The number of layers is sought at which WS2 (R3m) has a band gap of 1.88 eV, to within 0.04 eV. The band gap is calculated with rev-vdW-DF2 using CP2K 2026.2. Calculations are available only at the following settings: 1, 2, 3 and 5 layers.

At 5 layers, the first run yields 1.05 eV. The first run used the extreme setting at one end of the available range, and its value was already too low. Only settings on one side of it could therefore raise the value, and the next run used 3 layers, which gave 1.22 eV.

Not far enough yet, though in the right direction. At 2 layers, further along, the result is 1.42 eV. The result approached the target without reaching it. The next run, at 1 layer, continues in that direction and gives 1.90 eV. The deviation from the target is within the tolerance. The search therefore ends.